**Searching among crystals that contain lead for a crystal with a chosen formation energy**

Among 14 crystals that contain lead, one with a formation energy of -2.47 eV/atom within 0.10 eV/atom is sought. The calculations use MACE-MPA-0 in MACE, one candidate at a time.

Listed here is mean nearest-neighbour distance for the candidates, as found in earlier calculations.

\begin{tabular}{lrr}
\hline
candidate & structure & mean nearest-neighbour distance (Å) \\
\hline
SnPb & CsCl type & 3.3749 \\
MgSc2PbO6 & P-6m2 & 2.0564 \\
Zr2SnPb3O9 & Pm & 2.1212 \\
BaHf2PbO6 & P4/mmm & 2.2595 \\
Sn2Pb3Te3SeS & C2 & 3.0719 \\
InSiPb & P6\_3/mmc & 3.0873 \\
RhPb & R-3m & 2.8277 \\
GePbC & P3m1 & 2.1989 \\
CaPbO3 & I4/mcm & 2.2282 \\
ScPb2AsO6 & P4/mmm & 2.1024 \\
NbSnPb2Se6 & P4/mmm & 2.7276 \\
Hf2PbC & P6\_3/mmc & 2.4948 \\
Pb6SeS5 & P-3m1 & 3.0206 \\
CdCuPb2O4 & P4/mmm & 2.1352 \\
\hline
\end{tabular}

Guiding the choice is a rule from earlier results for crystals that contain lead: a larger mean nearest-neighbour distance mostly comes with a higher formation energy. A first calculation on CaPbO3 yields -1.80 eV/atom. Too high. Next is MgSc2PbO6, whose mean nearest-neighbour distance of 2.0564 Å is smaller, with a result of -2.50 eV/atom. With this result the crystal that was looked for has been found.